Using CP2K and PBE, we sought the pressure at which the change in volume per atom of SiGeO4 (Cmmm) comes to -1.7 %, with a tolerance of 0.1 %. Runs are available only at 2, 4, 6 and 8 GPa.

At 2 GPa, the starting value is -0.9 %. Since the first run was already at an end of the range and came out too high, all remaining settings lie on one side. 6 GPa is next and gives -2.5 %. A linear estimate from the last two runs puts the target at about 4.0 GPa, so we run the closest setting, 4 GPa, and get -1.7 %. That matches -1.7 % within tolerance, so the search stops here, after three runs.